Using Quantum ESPRESSO with PBE, I looked for the biaxial strain in the (100) plane at which the band gap of ZrGeO4 (Pmn2_1) came to 1.634 eV, allowing a deviation of 0.020 eV. Only the settings -1.5, 0, +1.5 and +3 % were available for runs, so I could not check anything in between.

Starting at 0 %, I got 1.796 eV. Too high, and one point was not enough to know the direction. A second run at −1.5 % gave 1.986 eV.

A straight line through the last two runs reached the target at about +1.3 %. The nearest available setting was +1.5 %, which gave 1.637 eV. With that run inside the tolerance, the search was complete after three runs.